# The effective hole mass of crystals of three elements and the search for a target value

Among 12 crystals of three elements, the aim was to find one with an effective hole mass of 0.54 mₑ, within 0.06 mₑ. Each candidate was calculated separately with r2SCAN+D3(BJ) in the unnamed plane-wave code. For each candidate, the band gap was known from earlier calculations. The values were as follows.

| candidate | structure | band gap (eV) |
|---|---|---|
| Zn3CdO4 | Amm2 | 0.8 |
| AgNO2 | Imm2 | 1.4 |
| Pt3SnS8 | P-3m1 | 1.0 |
| GaIn5Se6 | Cm | 0.9 |
| AsTeI | P3m1 | 1.2 |
| BaSr5O6 | P-62m | 3.4 |
| Zr3HfSe12 | Cm | 0.6 |
| Ga2SeS4 | C2/m | 1.7 |
| MgSb2O6 | C2/m | 2.1 |
| Al3Ga2As5 | R3m | 1.6 |
| In4Se3S | P3m1 | 0.9 |
| ZnH6C2 | P2_1/c | 4.7 |

Earlier results for crystals of three elements showed that those with a larger band gap mostly had a larger effective hole mass, and this was used to guide the choice of candidates.

First, MgSb2O6 was calculated, giving an effective hole mass of 3.73 mₑ.

The value was too high. The next candidate therefore had a smaller band gap: Zr3HfSe12, with 0.6 eV, which gave 0.56 mₑ.

This matched the target of 0.54 mₑ, and the search was stopped.